At which biaxial strain in the (001) plane does the strain normal to the plane of In4Au (Ccce) reach 1.4 %, within 0.2 %? We answer this with PBE calculations in VASP. We can only run the calculations at -1.5, -0.75, +0.75 and +1.5 %.

We start at +0.75 % and get −0.9 %.
Because a crystal that is stretched in a plane usually gets thinner across it and the current value is too low, the next setting to try is −1.5 %. This yields 1.3 %.
The result matches the target within the tolerance, so we stop here.